**Looking among crystals that contain tin for a given electronic permittivity**

Among 16 crystals that contain tin, we look for one with an electronic permittivity of 4.526, to within 0.100. Each candidate is calculated in turn with r2SCAN, using the unnamed code.

Before choosing, we list the band gap of each candidate, which earlier calculations have already provided.

```
candidate	structure	band gap (eV)
Mg2GeSnO6	C2/m	3.2
SnO2	Pbcn	2.1
SrLi2SnS4	I-42m	3.0
SiGeSnN4	Pm	2.2
CsRbSnCl6	F-43m	3.1
BaSnS2	P2_1/c	2.0
Zr3SnO8	Immm	3.2
SnSiO4	Cmmm	3.0
Ge3SnS8	C2	2.7
Si4SnC5	I-4	2.0
Zn4SiSnO8	F-43m	2.0
SiGe2SnO8	C2	3.7
SnS2	Fd-3m	1.5
Na2BeSnS4	I-4	2.9
CsSnBr3	Pnma	2.8
SiSn2N4	P2_1/m	1.5
```

In earlier results for crystals that contain tin, the band gap and the electronic permittivity mostly move in opposite directions: a larger band gap tends to come with a lower electronic permittivity. This informs which candidate we take.

1. The first candidate is Si4SnC5, and its electronic permittivity comes out as 7.189.
2. That is too high, so we turn to a crystal with a larger band gap: Zr3SnO8, whose band gap is 3.2 eV. It gives 4.505.

This crystal satisfies the requirement, and we can stop after two runs.